## Tuning the volume per atom of WMo3Te2Se6 (Pm) by share of Se replaced by S

The volume per atom of WMo3Te2Se6 (Pm) is to reach 21.14 Å³, within 0.10 Å³, by choice of the share of Se replaced by S. Runs use SevenNet-l3i5+D3(BJ) in SevenNet. The settings open to calculation are 0, 33.3, 83.3 and 100 %, and no others.

First run at 83.3 %: 19.21 Å³.

Too low. With one run the direction is unknown, so a second run is made at 0 %: 21.12 Å³. The result is within the tolerance, and the search stops.